**Finding the right strain along [001] under uniaxial stress for a target volume per atom of Zn5Se2S3 (Cm)**

The question here: at what strain along [001] under uniaxial stress does the volume per atom of Zn5Se2S3 (Cm) reach 21.10 Å³, within 0.01 Å³? We answer it with Stillinger-Weber calculations in LAMMPS 22 Jul 2025. Calculations can be done at 0, +1, +2 and +3 % and at no other settings.

We start at +1 % and get 21.16 Å³.

We are too high at the moment. Recall that stretching a crystal usually gives it more volume. Following that, we try 0 % next, which gives 21.10 Å³. That is within the tolerance, so the search ends here after two runs.